The question here is which biaxial strain in the (001) plane brings the in-plane stress of Mn2ZnCdTe4 (Cm) to 0.7 GPa, within 0.1 GPa. We answer it with PBEsol calculations in VASP 6.6.1. The choice is limited to the settings that can actually be calculated, namely -2, -1, +1 and +2 %.

We start at +1 % and get 0.5 GPa.

Physics gives a clear hint here, since more stretching needs more tensile stress. As the value so far is too low, the next step is +2 %, which yields 1.0 GPa. Neither +1 % nor +2 % works. These neighbouring settings give results on either side of the target of 0.7 GPa, but both fall outside the tolerance. The best we can do is +1 %, which gives 0.5 GPa, while a straight line between the two results crosses the target at about +1.4 %.